A volume per atom of 38.5 Å³, within 0.1 Å³, is the target of this search among 14 crystals of space group Pbcm that contain antimony. For each candidate, the volume per atom is obtained from a separate PBE calculation in VASP 6.6.1. The following table gives the known mean atomic mass of every candidate.

| candidate | mean atomic mass (u) |
|---|---|
| LaFeSb3 | 112 |
| TmFeSb3 | 118 |
| TmCrBiSb2 | 135 |
| ErCrSb3 | 117 |
| NdCrSb3 | 112 |
| LaCrSb3 | 111 |
| RbKVSb | 74 |
| DyCrSb3 | 116 |
| DyVSb3 | 116 |
| PrCrSb3 | 112 |
| SmCrSb3 | 114 |
| LaVSb3 | 111 |
| SmVSb3 | 113 |
| HfFeSb3 | 120 |

Candidates are selected using a trend found in earlier results for crystals of space group Pbcm that contain antimony: those with a higher mean atomic mass mostly have a smaller volume per atom.

1. As the first candidate, SmCrSb3 is calculated, and its volume per atom comes out as 24.7 Å³.
2. This result is below the target, so a crystal with a lower mean atomic mass is taken next: RbKVSb, whose mean atomic mass is 74 u. It gives 38.5 Å³.

This is within the tolerance around the target of 38.5 Å³, so this crystal is the one sought. The search is ended after two runs.